At which pressure does the lattice parameter c of AlB5N6 (P-6m2) come to 19.06 Å, within 0.08 Å? This was determined from CHGNet 0.3.0+D3(BJ) calculations in the chgnet package. Within this study, runs can be made at 0, 0.5, 1 and 2 GPa and at no other setting.

The first run, at 0.5 GPa, gives 18.68 Å. At this stage the result was too low. It is known that pressure usually shortens the lattice parameters, so 0 GPa was chosen next, giving 19.11 Å.

The result agrees with the target of 19.06 Å within the tolerance, so the search stopped here. A value of exactly 19.06 Å corresponds, by interpolation, to roughly 0.058 GPa.